Finding the biaxial strain in the (001) plane that gives MnZnTe2 (P-4m2) the wanted mean nearest-neighbour distance

At which biaxial strain in the (001) plane does the mean nearest-neighbour distance of MnZnTe2 (P-4m2) reach 2.6285 Å, within 0.0010 Å? I answer this question with PBEsol calculations in VASP. I can only run the calculation at the following settings: -1.5, -0.75, 0, +0.75 and +1.5 %.

A run at 0 % comes first, and it yields 2.6381 Å. My result is too high at this point. Since stretching a crystal usually moves its atoms apart, the next setting should be -0.75 %. It gives 2.6330 Å. From the last two runs, a straight line suggests about -1.41 %. I take -1.5 %, the nearest available setting, which gives 2.6281 Å. The result is close enough to the target, so I end the search after three runs.

Here, in the order in which I made them, are all the runs discussed so far.

```
strain (%)  mean nearest-neighbour distance (Å)
0                                        2.6381
-0.75                                    2.6330
-1.5                                     2.6281
```